For Li2NbOsS6 (R-3), the pressure is to be found at which the mean nearest-neighbour distance equals 2.349 Å within 0.002 Å. Runs are made with PBEsol in GPAW. The available settings are restricted to 0, 2, 4, 6 and 8 GPa.

The initial run is carried out at 0 GPa and gives 2.360 Å. So far the value is too high. It is known that pressure usually brings the atoms closer together, and the search is therefore moved to 2 GPa, where 2.348 Å results. Agreement with the target within the tolerance is reached, and the search is closed, two runs having been made.